For MgZnSe2 (Cm), the minimum direct gap should reach 3.06 eV, within 0.01 eV. The task is to find the biaxial strain in the (100) plane at which this happens. Each run is an LAK calculation in VASP 6.6.1. These calculations start from structures that had already been relaxed with r2SCAN. Results can be computed for -1.6, -0.8, 0, +0.8 and +1.6 %, but not for any other setting.

I started at 0 %. This gives 3.04 eV. So far the value is too low. A single run cannot show the direction. The next run is at −0.8 %. It gives 3.06 eV. The target of 3.06 eV is met within the tolerance. The search took two runs.